The aim here is to find the thickness of a film with (110) faces at which InN (zinc blende) has an electron affinity of 4.856 eV, within 0.010 eV. The electron affinity was calculated with PBEsol in GPAW. The setting can take only the values 5.3, 7.1, 8.8 and 10.6 Å, and no other values were available for the calculations.

The search begins at 5.3 Å, with a result of 4.612 eV. Because the first run was made at an extreme setting and its value came out too low, the search can move in one direction only. With 7.1 Å, the result is 4.706 eV.

The last step went in the right direction but not far enough, so the next run goes further, to 8.8 Å. It gives 4.815 eV. Moving in the same direction, but further, to 10.6 Å, gives 4.859 eV. This is within the tolerance of the target, and the search ends here.

All of the runs described in this section are summarized below, in the sequence in which they were performed.

| thickness (Å) | electron affinity (eV) |
|---|---|
| 5.3 | 4.612 |
| 7.1 | 4.706 |
| 8.8 | 4.815 |
| 10.6 | 4.859 |